At which biaxial strain in the (001) plane does the volume per atom of CsOs2O6 (Fd-3m) reach 13.9 Å³, within 0.1 Å³? Answered by PET-OMAD-S calculations in UPET 0.3.1. The settings are limited to -3, -1.5, 0, +1.5 and +3 %.

The first setting, -1.5 %, gives 14.2 Å³. Because stretching a crystal usually gives it more volume and the current value is too high, -3 % is tried next. It gives 13.9 Å³. That meets the target of 13.9 Å³ within tolerance after two runs. Search complete.